We want to find, among 11 oxygen vacancies, a crystal whose defect formation energy is 6.14 eV, allowing 0.20 eV. The defect formation energy is calculated for one candidate after another with PBEsol in VASP 6.6.1. The table below gives the maximum shift of a host atom of the candidates, as found in earlier calculations.

\begin{tabular}{lrrr}
\hline
candidate & crystal structure & defect & max. shift of a host atom (Å) \\
\hline
Na2AlGaO4 & Pc & O vacancy (site 4 of 4), cell of 31 atoms & 0.276 \\
ZnCdO2 & R3m & O vacancy (next to 3 Cd and 1 Zn), cell of 27 atoms & 0.333 \\
ScAsO4 & I4\_1/amd & O vacancy, cell of 35 atoms & 0.345 \\
ZrTi3O8 & Pm & O vacancy (site 6 of 8), cell of 23 atoms & 0.403 \\
ScAlO3 & R32 & O vacancy (next to 2 Al), cell of 39 atoms & 0.025 \\
Ba2ZnO3 & C2/c & O vacancy (site 3 of 4), cell of 23 atoms & 0.306 \\
ZrHf3O8 & I-42m & O vacancy (4-fold site), cell of 23 atoms & 0.094 \\
ZnCdW2O8 & P2 & O vacancy (site 4 of 4), cell of 23 atoms & 0.913 \\
BiSbO4 & Cmmm & O vacancy (2-fold site), cell of 23 atoms & 0.448 \\
BaSrNb2O6 & P4/mmm & O vacancy (site 2 of 2), cell of 29 atoms & 0.066 \\
HfTi3O8 & C222 & O vacancy (site 1 of 3), cell of 35 atoms & 0.154 \\
\hline
\end{tabular}

In earlier results for oxygen vacancies, the maximum shift of a host atom and the defect formation energy mostly move in opposite directions: a larger maximum shift of a host atom tends to come with a lower defect formation energy. This informs which candidate we take.

For the O vacancy in ScAsO4, the first candidate, the defect formation energy is 2.29 eV.

Too low. The next candidate, the O vacancy in ScAlO3, has a smaller maximum shift of a host atom of 0.025 Å and gives 6.78 eV.

From a linear estimate based on the last two results, the target lies at a maximum shift of a host atom of about 0.071 Å. The nearest remaining candidate, the O vacancy in BaSrNb2O6 with 0.066 Å, gives 6.49 eV.

The result exceeds the target. Next comes the O vacancy in ZrHf3O8, with a larger maximum shift of a host atom of 0.094 Å, and it gives 6.28 eV.

The search is complete after four runs, since this crystal meets the requirement.